### A search over share of Pb replaced by Al for a chosen volume per atom of Pb (fcc)

To find the share of Pb replaced by Al at which Pb (fcc) had a volume per atom of 21.166 Å³, within 0.500 Å³, a series of PBE calculations was run in GPAW. The calculations were restricted to the settings 0, 25, 50 and 75 %, and no other values were accessible.

A first run was made at 25 % and gave 29.014 Å³.

Too high a value had been obtained, and with only one run the direction was unclear. At 50 %, the second run gave 25.222 Å³.

A linear estimate from the last two runs put the target at about 77 %, so the next run was made at the nearest available setting, 75 %. It gave 21.478 Å³.

The search was therefore finished, having reached 21.166 Å³ within the tolerance.